Tuning the density of Zr3Al3C5 (P6_3/mmc) by biaxial strain in the (10-10) plane

For Zr3Al3C5 (P6_3/mmc), the question was at which biaxial strain in the (10-10) plane its density would equal 5.57 g/cm³, to within 0.02 g/cm³. Runs with PBEsol in GPAW 26.7.0 were made to answer it. Runs were possible at -4.5, -3, -1.5 and 0 % and at no intermediate or further settings.

The first run, at 0 %, gave 5.21 g/cm³. The value so far was too low. Since stretching a crystal usually lowers its density, the next run used -1.5 %, which gave 5.33 g/cm³.

A straight line through the last two runs reached the target at about -4.5 %. The nearest available setting was -4.5 %, which gave 5.57 g/cm³. The result lay within the tolerance of the target, so the search for 5.57 g/cm³ was complete after three runs.